## Selection of a crystal of prescribed surface energy from films with (10-10) faces that contain tin

The target is a surface energy of 0.427 J/m² ± 0.030 J/m². Among 13 films with (10-10) faces that contain tin, candidates are calculated one by one using PET-OMat-S (UPET).

For each candidate, the mean nearest-neighbour distance is available from earlier calculations and is given in the table below.

| candidate | crystal structure | film | mean nearest-neighbour distance (Å) |
|---|---|---|---|
| SnPb2Te2Se(10-10) | P-3m1 | 11.8 Å | 3.02 |
| CdSn2Te3(10-10) | P-3m1 | 3.9 Å | 2.87 |
| ZnNiSn2(10-10) | P-3m1 | 10.8 Å | 2.56 |
| CuSn(10-10) | NiAs type | 14.6 Å | 2.61 |
| Mg2SnS3(10-10) | P-3m1 | 13.1 Å | 2.51 |
| CoPdSn2(10-10) | P-3m1 | 13.6 Å | 2.60 |
| PtSn(10-10) | NiAs type | 7.1 Å | 2.73 |
| GeSn(10-10) | NiAs type | 7.1 Å | 2.90 |
| Ti3Sn(10-10) | P6_3/mmc | 10.1 Å | 2.81 |
| CoCuSn2(10-10) | P-3m1 | 3.4 Å | 2.54 |
| GaSn(10-10) | NiAs type | 7.6 Å | 2.79 |
| AuSn(10-10) | NiAs type | 15.0 Å | 2.82 |
| Na2LiSn(10-10) | P6_3/mmc | 8.7 Å | 2.94 |

Earlier results for films with (10-10) faces that contain tin show that a larger mean nearest-neighbour distance mostly accompanies a lower surface energy. This trend guides the choice of candidates.

Initial candidate: Mg2SnS3(10-10), with 0.626 J/m².

This is above the target, so the next candidate has a larger mean nearest-neighbour distance: CuSn(10-10), with a mean nearest-neighbour distance of 2.61 Å. It gives 0.686 J/m².

The result for CuSn(10-10) moved away from the target, contrary to the rule of thumb, indicating that mean nearest-neighbour distance is not the only factor. The next candidate, GaSn(10-10), has a larger mean nearest-neighbour distance of 2.79 Å, chosen because the last result was too high. Its result is 0.431 J/m².

As this result lies within tolerance of the target value, this crystal is the one sought.